Our task is to find, among 13 crystals of three elements, a crystal whose transverse speed of sound equals 4.0 km/s within 0.1 km/s. Calculations with r2SCAN in VASP 6.6.1 are carried out for one candidate at a time. The table below gives the mean atomic mass of every candidate, which is known beforehand.

| candidate | mean atomic mass (u) |
|---|---|
| K2PtCl4 (P4/mmm) | 59 |
| LaAlO3 (cubic perovskite) | 43 |
| MgNi2Sn (Heusler) | 65 |
| CaAs2O6 (P-31m) | 32 |
| HfTaB2 (P4/mmm) | 95 |
| Sn3PbSe4 (Pm-3m) | 110 |
| InCuO2 (R-3m) | 53 |
| GaIn3P4 (Pm) | 67 |
| Bi2SeO2 (I4/mmm) | 106 |
| Al2InBi3 (P3m1) | 133 |
| Al4Sb3As (P-43m) | 69 |
| Pt4Se3S (Pm-3m) | 131 |
| SrZrO3 (Pnma) | 45 |

The choice is guided by a tendency seen in earlier results for crystals of three elements: a higher mean atomic mass mostly goes with a lower transverse speed of sound.

The first candidate is LaAlO3. Its transverse speed of sound comes out as 4.6 km/s. Too high a value calls for a higher mean atomic mass. The next candidate is MgNi2Sn, at 65 u, and it yields 2.7 km/s. A straight line through the last two results puts the target at a mean atomic mass of about 50 u. Of the remaining candidates, InCuO2 comes nearest (53 u), and it gives 2.4 km/s. For InCuO2, the value moved away from the target rather than toward it. The mean atomic mass is therefore not the only factor, and the search goes on. As the result is too low, we proceed to SrZrO3, whose mean atomic mass of 45 u is lower. The calculation gives 4.1 km/s. The result matches the target of 4.0 km/s within the tolerance, so this is the crystal we were looking for.